The target is a density of 4.62 g/cm³ ± 0.01 g/cm³ for Sc4AlGaN6 (P4/nmm). The biaxial strain in the (100) plane is varied, and each setting is evaluated with PBEsol in VASP 6.6.1. Only the settings -1.5, -0.75, 0, +0.75 and +1.5 % can be used for the runs.

The first run, at 0 %, gave 4.73 g/cm³. Because stretching a crystal usually lowers its density, a result that is too high indicates on which side the next setting lies. +0.75 % was therefore run, giving 4.68 g/cm³. From a straight line through the last two points, the target is expected at approximately +1.65 %, so the nearest available setting, +1.5 %, was used next, giving 4.62 g/cm³. With 4.62 g/cm³ at +1.5 %, the target is met, and the search ends after three runs.